Candidates among crystals of the CsCl type for a wanted mean nearest-neighbour distance

I looked for a mean nearest-neighbour distance of 3.2750 Å, within 0.0200 Å, among 10 crystals of the CsCl type. Each candidate was calculated in turn, using PBEsol in GPAW. Each candidate's mean atomic mass was already available:

```json
[
  {"candidate": "YCu", "mean atomic mass (u)": 76.2},
  {"candidate": "InSn", "mean atomic mass (u)": 116.8},
  {"candidate": "TiGa", "mean atomic mass (u)": 58.8},
  {"candidate": "GaAg", "mean atomic mass (u)": 88.8},
  {"candidate": "AlFe", "mean atomic mass (u)": 41.4},
  {"candidate": "LaCu", "mean atomic mass (u)": 101.2},
  {"candidate": "InAg", "mean atomic mass (u)": 111.3},
  {"candidate": "LuMg", "mean atomic mass (u)": 99.6},
  {"candidate": "CeTe", "mean atomic mass (u)": 133.9},
  {"candidate": "AlAg", "mean atomic mass (u)": 67.4}
]
```

Among crystals of the CsCl type, a higher mean atomic mass mostly goes with a larger mean nearest-neighbour distance. That guides the choice here.

1. The first candidate was AlAg. Its mean nearest-neighbour distance came out at 2.7605 Å.
2. That is too low, so I picked a crystal with a higher mean atomic mass: InSn, at 116.8 u. It gave 3.2286 Å.
3. Too low. Next was CeTe, with a higher mean atomic mass of 133.9 u. The result was 3.2849 Å.

This one fits, so I stopped here.